**On the pressure required for a given change in volume per atom of ZnSnO2 (Pm)**

Calculations with PBE+D3(BJ), performed in VASP 6.6.1, are used to determine the pressure at which ZnSnO2 (Pm) attains a change in volume per atom of −14.4 %, to within 0.5 %. The set of settings at which calculations were possible is limited to 4, 8, 12 and 16 GPa.

The first calculation, at 4 GPa, gives −6.5 %. A value that is too high at an extreme setting leaves only one direction open. Accordingly, 8 GPa was examined next, and it gave −10.8 %. A linear estimate from the last two runs places the target near 11.3 GPa. The closest setting that can be used is 12 GPa, and there the value is −14.1 %. This lies within the tolerance around the target of −14.4 %, and the search ends after three runs.